For CoPtO2 (R-3m), we look for the biaxial strain in the (0001) plane that gives a basal-plane product of resistivity and mean free path of 15.0 ×10⁻¹⁶ Ω m², accepting a deviation of 0.1 ×10⁻¹⁶ Ω m². The runs are done with VASP 6.6.1 at the PBEsol level. Each run must use one of the settings 0, +1.5, +3 and +4.5 %. Other settings are not available.

Run 1 is made at 0 %. Result: 13.3 ×10⁻¹⁶ Ω m². We started at the edge of the range of settings, and the value obtained there falls short of the target. This leaves only one side open. The second step therefore takes +1.5 %, and the calculation returns 14.7 ×10⁻¹⁶ Ω m². Since the last step moved toward the target but fell short, we continue in the same direction to +3 %, which yields 15.0 ×10⁻¹⁶ Ω m². Since this value is within the tolerance, we stop here, after three runs.